Goal: find the biaxial strain in the (110) plane at which the mean nearest-neighbour distance of YSc2N3 (I4/mmm) equals 2.193 Å to within 0.002 Å. Method: CHGNet 0.3.0 calculations in the chgnet package. The available settings are -2.25, -1.5, -0.75 and 0 %. Values between them cannot be run.

The first setting tried is -2.25 %, which gives 2.182 Å. The next run uses -0.75 % and gives 2.206 Å. This choice follows from two facts: the value so far is too low, and stretching a crystal usually moves its atoms apart.

A straight line through the last two runs reaches the target at about -1.56 %. The nearest available setting is -1.5 %, and it gives 2.194 Å. This lies within the tolerance around the target, and the search is complete after three runs.